In this example we search 11 crystals that contain platinum for one with an elastic constant C12 of 210 GPa, within 5 GPa. Each candidate's elastic constant C12 is calculated in turn with PBEsol in VASP.

The table below lists the formation energy of each candidate, taken from earlier calculations.

```
candidate     structure  formation energy (eV/atom)
Co2NiPt          P4/mmm                       −0.06
LiZnPtSn          F-43m                       −0.53
ZrPtGe2          P4/nmm                       −0.71
NiPtRu2            P3m1                        0.03
Ti2PtW           P4/mmm                       −0.54
TaAlPt     half-Heusler                       −0.66
Al3NiPt            P3m1                       −0.80
NbTlPt     half-Heusler                       −0.13
Mn3AlPt4          Im-3m                       −0.41
PdPtSi            P-62m                       −0.77
NbCu2Pt          P4/mmm                        0.00
```

For crystals that contain platinum, earlier results suggest that the elastic constant C12 is mostly higher where the formation energy is higher. This is our guide in choosing the next candidate.

Our first calculation is for TaAlPt, and it gives 147 GPa.

That is too low, so we pick a crystal with a higher formation energy: NbTlPt, whose formation energy is −0.13 eV/atom. It gives 132 GPa.

With NbTlPt, we have moved away from the target despite the rule of thumb. The formation energy alone does not decide the result, and we carry on searching. We are below the target, so we go to NiPtRu2, whose formation energy is higher at 0.03 eV/atom. This gives 214 GPa.

This is within the tolerance, so this crystal is the one we were looking for.